A crystal of required band gap, sought among crystals that contain antimony

This entry seeks a crystal with a band gap of 0.832 eV, within 0.100 eV, among 12 crystals that contain antimony. Each candidate is calculated in turn with HSE06@PBE, using GPAW. The geometries were taken from an earlier relaxation with PBE+D3(BJ).

The known mean atomic masses of the candidates are as follows.

```
candidate            mean atomic mass (u)
Sb2As2Te3SeS2 (P-1)                 91.93
InSbTeSe2 (R3m)                    104.42
In2SbBr (Cm)                       107.83
SbOF (Pnma)                         52.25
SbAsI6 (R3)                        119.76
BiSbS3 (R3m)                        85.38
GeSnBi3SbTe8 (Cm)                  140.06
Sb4TeSeS2I4 (Pm)                   105.44
SbOF (P2_1/c)                       52.25
HfSb2H2O6 (P-3m1)                   47.27
Nb2SbAsO8 (Pm)                      42.54
Sb4Se3S3 (Pmc2_1)                   82.01
```

Within crystals that contain antimony, earlier work shows that a smaller band gap is mostly found together with a higher mean atomic mass, and candidates are chosen accordingly.

For In2SbBr, the first candidate, the band gap comes out at 0.670 eV.

The value lies below the target, so InSbTeSe2, whose mean atomic mass of 104.42 u is lower, is calculated next, giving 0.488 eV.

The result for InSbTeSe2 moved away from the target, against the rule of thumb, so the mean atomic mass evidently does not decide the matter alone. With the result below the target, Sb2As2Te3SeS2 follows, having a mean atomic mass of 91.93 u, which is lower. Its result is 0.584 eV.

The result falls short of the target. The next candidate is therefore Sb4Se3S3, whose mean atomic mass is lower at 82.01 u, and it yields 1.329 eV.

Linear estimation from the last two results points to a mean atomic mass near 88.63 u. BiSbS3, whose mean atomic mass is 85.38 u, is the closest left, and it gives 0.814 eV.

That result is within the tolerance, and this crystal is therefore the one sought.